At which thickness of a film with (11-20) faces does the surface energy of Si2GeC (P3m1) reach 0.270 J/m², within 0.020 J/m²? Calculations with PBEsol in VASP 6.6.1 answer this. Runs can only be done at 5.1, 6.8, 8.5 and 10.3 Å.

At 8.5 Å, the first value is 0.399 J/m². This is above the target, and one run cannot tell which way to move. A second run at 5.1 Å gives 0.748 J/m². The value moved in the wrong direction. A run on the opposite side, at 10.3 Å, gives 0.276 J/m². This is within the tolerance, and the search ends after three runs.